For 12 crystals of space group Amm2, a band gap of 0.882 eV is sought, within 0.090 eV. One candidate at a time is calculated, using r2SCAN in VASP 6.6.1. For each candidate, mean nearest-neighbour distance has already been calculated. The results are given in the table.

| candidate | mean nearest-neighbour distance (Å) |
|---|---|
| Cu4SeS | 2.2430 |
| TaNb2VO10 | 1.8113 |
| InAuSb | 2.8474 |
| YSc2Al3N6 | 2.0518 |
| ZnCd3Se4 | 2.5570 |
| NbSi | 2.6311 |
| ZrNbFe2 | 2.5070 |
| TiNbAl3PtRu4 | 2.5661 |
| HfTiGe2O6 | 1.8979 |
| KScPb2S6 | 2.4470 |
| ZrTiSn2O6 | 1.9646 |
| K6SbPTe8 | 2.9331 |

Among crystals of space group Amm2, a larger mean nearest-neighbour distance has mostly been found together with a smaller band gap. The choice of candidates is guided by this.

The search begins with HfTiGe2O6. It gives 2.687 eV.

This is too high. So a crystal with a larger mean nearest-neighbour distance is taken next: TiNbAl3PtRu4, with 2.5661 Å. It gives 0.000 eV.

By a linear estimate, a mean nearest-neighbour distance of about 2.3468 Å is needed. The closest remaining candidate is KScPb2S6 (2.4470 Å). The result is 0.892 eV.

The target of 0.882 eV is met by this crystal. The search stops here.